# Searching crystals of space group P-6m2 that contain nitrogen for a wanted effective electron mass

The question here is which of 8 crystals of space group P-6m2 that contain nitrogen reaches an effective electron mass of 0.55 mₑ, give or take 0.02 mₑ. We calculated the effective electron mass one candidate at a time, using PBE in Quantum ESPRESSO. From earlier calculations we already know the band gap for every candidate. These values are shown here:

```
candidate  band gap (eV)
Be2InN2Cl           0.81
YAlN2               0.31
Be2GaN2Cl           0.83
InAlN2              0.66
Sc3InN4             1.22
MgTiIn2N4           0.41
AlBN2               2.72
Al3InN4             2.09
```

For crystals of space group P-6m2 that contain nitrogen, a larger band gap usually goes along with a larger effective electron mass, based on earlier results. This helped us choose the next candidate.

First we calculated YAlN2: 0.11 mₑ. That falls short of the target. Moving to a larger band gap, we tried Al3InN4 at 2.09 eV, which gives 0.23 mₑ. The result is too low. AlBN2, with a band gap of 2.72 eV, is a candidate with a larger band gap, and it gives 0.55 mₑ. That is close enough, so this is the one.